Among 9 crystals of space group P-6m2, we seek one with a mean nearest-neighbour distance of 2.2189 Å, allowing a deviation of 0.0100 Å. Each candidate is calculated separately with PBEsol, using the unnamed code.

The following table lists the candidates together with their mean atomic masses, which were available beforehand.

```
candidate  mean atomic mass (u)
Nb4WC2N3                  62.15
Mo2AsN                    70.21
NbCo6Mo                   67.81
ZrTaAlC                   77.79
TiTaCo6                   72.80
YAlN2                     35.98
Zr3NbN4                   52.83
Al3Hg                     70.38
Nb3VN4                    48.21
```

In earlier results for crystals of space group P-6m2, a larger mean nearest-neighbour distance mostly appears together with a higher mean atomic mass, and the search used this relation to decide which candidates to calculate. The search starts with TiTaCo6, whose mean nearest-neighbour distance comes out at 2.4414 Å. That result is too high, so the next candidate is a crystal with a lower mean atomic mass: Zr3NbN4, whose mean atomic mass is 52.83 u. It gives 2.2356 Å. The last two results, joined by a straight line, point to a mean atomic mass of about 51.21 u. Since Nb3VN4 comes nearest among those left, with 48.21 u, it is calculated next and gives 2.1656 Å. For this search, the expected mean atomic mass lay between 48.21 u and 52.83 u, as indicated by the results so far and by the rule used to choose candidates. Since no untried candidate has a mean atomic mass in that window, the search was ended there. The closest value came from Zr3NbN4, at 2.2356 Å.